This search varies the biaxial strain in the (0001) plane for GeSnPbC (P3m1). The target density is 7.45 g/cm³, within 0.03 g/cm³. Each run is a calculation with PBEsol in GPAW 26.7.0. Only the settings -1.5, 0, +1.5 and +3 % can be computed.

Start at 0 %. The run gives 7.35 g/cm³. Result so far: too low. From physics, stretching a crystal usually lowers its density. The search therefore continues with -1.5 %, which gives 7.52 g/cm³. Between -1.5 % and 0 % there is no further setting. The target 7.45 g/cm³ lies between their results. Neither is within the tolerance. We report -1.5 % as the closest, with 7.52 g/cm³. A straight line through the two results gives about -0.9 %.